Which of 11 barium-doped crystals has a change in volume per atom of 2.5 %, within 0.1 %? This was determined by calculating the change in volume per atom of one candidate at a time in the unnamed plane-wave code with PBEsol.

Earlier calculations provide distance to the site's neighbours for all candidates, as summarised below.

```
candidate	crystal structure	defect	mean distance to neighbours (Å)
PaNa3F8	I4/mmm	Ba-doped, cell of 24 atoms	2.567
K4ZnP2	R-3m	Ba-doped, cell of 28 atoms	3.638
YScInN3	P3m1	Ba-doped, cell of 36 atoms	2.564
Sr2ScBiO6	R-3	Ba-doped, cell of 40 atoms	2.611
SrNb3O6	R3m	Ba-doped, cell of 70 atoms	2.675
LaRu3Si2	P6/mmm	Ba-doped, cell of 54 atoms	3.410
ZrO2	P4_2/nmc	Ba-doped, cell of 48 atoms	2.555
SrMoO4	I4_1/a	Ba-doped, cell of 48 atoms	2.675
Na2Ge3P3	C2/m	Ba-doped, cell of 32 atoms	3.434
KNbO3	Amm2	Ba-doped, cell of 30 atoms	2.808
KCuH3	I4/mcm	Ba-doped, cell of 40 atoms	2.712
```

Earlier results for barium-doped crystals indicate that those with a larger distance to the site's neighbours mostly have a smaller change in volume per atom, and the choice was guided by this.

1. A first calculation for Ba-doped LaRu3Si2 yields 0.8 %.
2. As the result is below the target, Ba-doped KNbO3 was chosen next for its smaller distance to the site's neighbours (2.808 Å). This gives −0.2 %.
3. With Ba-doped KNbO3, the value moved away from the target, which the rule of thumb did not predict. Distance to the site's neighbours therefore does not account for everything, and more candidates are tried. To bring the result up, Ba-doped ZrO2 was tried, having a smaller distance to the site's neighbours of 2.555 Å. It gives 3.7 %.
4. Taking the last two results as a straight line, the target corresponds to a distance to the site's neighbours of roughly 2.633 Å. Ba-doped Sr2ScBiO6 (2.611 Å) is the nearest remaining candidate, and 0.8 % is obtained for it.
5. This is too low, so a crystal with a smaller distance to the site's neighbours is taken next: Ba-doped YScInN3, with a distance to the site's neighbours of 2.564 Å. It gives 2.5 %.

This is therefore the crystal that was being looked for, with the target of 2.5 % met within tolerance.